Which biaxial strain in the (010) plane brings the band gap of Zn2Al3InO8 (Cm) to 2.26 eV, give or take 0.01 eV? The calculations below, done with PBE in the unnamed code, settle it. Runs were only possible at -4.5, -3, -1.5 and 0 %, so the answer is limited to those points.

Starting at 0 %, the result is 2.12 eV. With the first run at the end of the range already too low, the search could only move one way. Running -3 % gave 2.27 eV. That is within tolerance of the target, so the search stops here.